The question is which biaxial strain in the (001) plane gives CoNi2RuSi8 (Cmmm) a density of 5.051 g/cm³, allowing a deviation of 0.005 g/cm³. I answer it with CP2K 2026.2, at the PBE level. Calculations can be done at 0, +0.75, +1.5 and +2.25 % and at no other settings.

Beginning with 0 %, I get 5.090 g/cm³.

With the value too high at this point, I use the fact that stretching a crystal usually lowers its density. Accordingly I run +0.75 % next, which gives 5.053 g/cm³.

This result lies close enough to 5.051 g/cm³, and the search ends after two runs.